# Searching among films with (11-20) faces for a given net spin moment per atom

We now seek, among 10 films with (11-20) faces, a crystal with a net spin moment per atom of 0.81 μB, allowing 0.07 μB. The net spin moment per atom is obtained with PBEsol in VASP for one candidate after another.

For each candidate, the mean nearest-neighbour distance is already known from previous calculations, and the table below gathers them.

```
candidate          crystal structure   film  mean nearest-neighbour distance (Å)
CoAg(11-20)                  WC type  8.0 Å                                2.434
EuZn2AsP(11-20)                 P3m1  6.1 Å                                2.502
MnTe(11-20)                NiAs type  8.3 Å                                2.704
CoPt(11-20)                  WC type  6.7 Å                                2.463
Al3Co(11-20)                    R-3m  8.4 Å                                2.463
Dy(11-20)                        hcp  3.5 Å                                3.565
V2Te2S(11-20)                  P-6m2  3.8 Å                                2.475
CrSb(11-20)                NiAs type  7.9 Å                                2.652
NiCu(11-20)                  WC type  4.9 Å                                2.381
CoNiPt2Si2(11-20)                R3m  7.7 Å                                2.276
```

For films with (11-20) faces, previous results indicate that the mean nearest-neighbour distance and the net spin moment per atom tend to rise together, those with a larger mean nearest-neighbour distance mostly having a larger net spin moment per atom. We use this to pick candidates. The first candidate is Al3Co(11-20), whose net spin moment per atom comes out as 0.17 μB. Since the value is too low, the next candidate is CrSb(11-20), with a larger mean nearest-neighbour distance of 2.652 Å. Its result is 1.44 μB. Joining the last two results by a straight line, we expect the target at a mean nearest-neighbour distance of about 2.558 Å. Among those left, EuZn2AsP(11-20) (2.502 Å) is nearest and gives 1.40 μB. To bring the value down, we move to a smaller mean nearest-neighbour distance and take V2Te2S(11-20), at 2.475 Å. The calculation gives 0.80 μB. Its result lies within the tolerance of the target, so this is the crystal sought, found after four runs.